The aim was to find the pressure at which the band gap of KNa2CuO2 (I4mm) reached 1.768 eV, within 0.020 eV. This was determined by calculations with PBEsol in VASP. Only the settings 0, 4, 8 and 12 GPa were accessible to the calculations.

The search began at 0 GPa, where the result was 1.518 eV.

Since the first run already lay at an end of the range and fell below the target, the remaining choices lay on a single side. The search moved to 4 GPa, where the result was 1.778 eV.

This met the target of 1.768 eV within the tolerance, and no further runs were made.

Interpolated between the runs, a value of exactly 1.768 eV corresponded to about 3.85 GPa.